The question is which of 10 point defects in crystals that contain iodine reaches a maximum gap near the Fermi level of 1.135 eV within 0.100 eV. Each candidate gets its own PBE calculation in Quantum ESPRESSO 7.5.

I list the distance to the site's neighbours of each candidate here, as known from earlier calculations.

| candidate | crystal structure | defect | mean distance to neighbours (Å) |
|---|---|---|---|
| CsPbI3 | I4/mcm | 16.7% S | 2.642 |
| CuAgHgI4 | P222 | Ga-doped, cell of 28 atoms | 2.845 |
| BaIF | P4/nmm | Te-doped, cell of 24 atoms | 4.046 |
| RbKIBr | P4/mmm | 12.5% Ba | 3.368 |
| ZrPI | – | 25% Te, sheet | 2.994 |
| GeSnI4 | – | 25% Ag, sheet | 3.097 |
| Sr2TlAsI2 | P-6m2 | In-doped, +0.75% biaxial strain in the (0001) plane, cell of 24 atoms | 3.537 |
| RbI | rock salt | Te-doped, cell of 32 atoms | 3.771 |
| Cs4HI2F | Cmmm | Cl-doped, cell of 32 atoms | 3.311 |
| Y3C2I | P-3m1 | N-doped, cell of 24 atoms | 2.545 |

The choice is guided by earlier results for point defects in crystals that contain iodine, where a larger distance to the site's neighbours has mostly come with a larger maximum gap near the Fermi level. The first run, on Te-doped BaIF, gives 3.047 eV. That is too high, so I take a crystal with a smaller distance to the site's neighbours: Cl-doped Cs4HI2F, with 3.311 Å. It gives 2.921 eV. The result is too high. Next is CsPbI3 with 16.7% S, whose distance to the site's neighbours is smaller at 2.642 Å, and it gives 1.110 eV. That matches the target of 1.135 eV, so the search ends here after three runs.